I wanted to find which of 11 crystals of four elements has a density of 4.538 g/cm³, within 0.100 g/cm³, calculating the density for one candidate at a time with PBEsol in SIESTA. The table below lists the mean atomic mass of each candidate, which was already known.

```
candidate    structure  mean atomic mass (u)
AlGa3Sb2N2          Cm                 63.46
AlIn3As2P2         R3m                 72.90
AlGaIn2S6        P-6m2                 51.87
Mg2AlAuTe4       I-42m                 97.87
Cd2Hg3Se2S3        R3m                108.07
Al3CuAs2Te2      P-4m2                 68.69
ScZnAlO4          Imma                 28.76
Ni4AgPdSn2         R3m                 85.81
AlTlHgTe4          I-4                134.62
Sr2H2BrCl         P4mm                 48.77
TiTaAl5W        P4/mmm                 68.45
```

Earlier results for crystals of four elements link the two properties: a higher mean atomic mass mostly means a higher density. I pick the candidate accordingly.

Starting candidate: TiTaAl5W, result 7.234 g/cm³. To bring the value down, I picked ScZnAlO4, with a lower mean atomic mass (28.76 u), and got 4.476 g/cm³. This is the crystal the search was meant to find, and no further candidates need checking.